### Finding the strain along [100] under uniaxial stress at which In3Sb2As (Imm2) has the desired uniaxial stress

Calculations with PBEsol, run in CP2K, are used to find the strain along [100] under uniaxial stress that gives In3Sb2As (Imm2) a uniaxial stress of −0.6 GPa within 0.1 GPa. Only the settings -1.5, -0.75, +0.75 and +1.5 % are available for runs.

The first run, at −1.5 %, gives −0.9 GPa. As more stretching needs more tensile stress, and the present result is too low, the setting +0.75 % lies on the appropriate side. Its run gives 0.4 GPa. The last two runs, joined by a straight line, point to about −0.98 %. At −0.75 %, the nearest setting available, the result is −0.4 GPa. Since −1.5 % and −0.75 % are neighbours among the available settings and bracket the target of −0.6 GPa without either meeting the tolerance, no suitable setting exists. The better of the pair is −0.75 %, which gives −0.4 GPa. A linear fit between the two results puts the crossing at about −1.05 %.